The question here is at which share of Zr replaced by Sc the mean nearest-neighbour distance of ZrB2 (P6/mmm) reaches 2.0418 Å, within 0.0008 Å, and we answer it with PET-OMAD-S calculations in UPET 0.3.1. We're limited here, because the only settings available for a run are 0, 33.3, 66.7 and 100 %.

We start at 0 %, which gives 2.0573 Å. The first run lay at the limit of the available settings, and its value is too high. Of the settings left, 33.3 % is taken next. The result is 2.0448 Å.

The last step helped but fell short, so the next run is at 66.7 %, further along. It gives 2.0414 Å. So we have hit the target of 2.0418 Å within the tolerance, and it took three runs in total.